Setting the lattice parameter b of LiAg3O2 (Ibam) by adjusting the share of Ag replaced by Na

The question here is at which share of Ag replaced by Na the lattice parameter b of LiAg3O2 (Ibam) reaches 10.1918 Å, to within 0.0600 Å. We answer it with PBE calculations in the unnamed plane-wave code. The runs are restricted to 0, 33.3, 66.7, 83.3 and 100 %. No other settings can be used.

A first calculation at 100 % yields 11.1255 Å. The first run used the setting at one end of the range, and its value came out too high. That leaves only the settings on one side, so 83.3 % is tried next. It gives 10.9168 Å. The linear estimate based on the last two results is about 25 %, so the next run is at 33.3 %, the nearest available setting. It gives 10.1569 Å. That is within the tolerance, and the search is complete.